## Dependence of the volume per atom of AlGa2InAs4 (Cm) on strain along [001] under uniaxial stress, with a search for a set value

The question addressed here is at which strain along [001] under uniaxial stress the volume per atom of AlGa2InAs4 (Cm) equals 23.609 Å³ to within 0.020 Å³. Calculations with LDA in VASP are used to answer it. The available runs are restricted to the settings -1.5, -0.75, 0, +0.75 and +1.5 %.

The first run, at 0 %, gives 23.449 Å³. It is known that stretching a crystal usually gives it more volume. With the present value too low, the appropriate next setting is +0.75 %, and it gives 23.534 Å³. From the last two runs, a linear estimate puts the target at approximately +1.41 %. The next run is therefore at +1.5 %, the nearest setting available, and gives 23.620 Å³. The result agrees with the target of 23.609 Å³ within the tolerance, so no further run is needed.